Among 10 crystals of three elements, we look for one with a Debye temperature of 335.06 K, within 10.00 K. The Debye temperature is calculated with PBEsol using the unnamed code, for one candidate after another. We start from the mean atomic mass, which is known for all candidates. It is listed here:

```
candidate	mean atomic mass (u)
MgZn2O3 (P6_3mc)	33.8
Zr2TiN (P6_3/mmc)	61.1
SrCdGe (P-6m2)	90.9
ZrAu7Pt (Imm2)	185.0
LiBiO3 (R-3c)	52.8
AlGa2Sb3 (C222_1)	88.6
Zr6TeSe5 (P-62m)	89.1
TiIrO4 (Cmmm)	50.7
Zr3AlIn2 (P4/mmm)	88.4
TlCu7O4 (C2/m)	59.4
```

Among crystals of three elements, earlier results show a general pattern: where the mean atomic mass is higher, the Debye temperature is mostly lower. This helps guide the search. First we calculate AlGa2Sb3 and obtain 263.78 K. Below the target: a lower mean atomic mass is needed, and Zr2TiN, at 61.1 u, gives 439.33 K. Joining the last two results with a straight line points to a mean atomic mass near 77.4 u. The closest remaining candidate is Zr3AlIn2, at 88.4 u, which yields 334.91 K. That is close enough to 335.06 K, and the search ends with this crystal.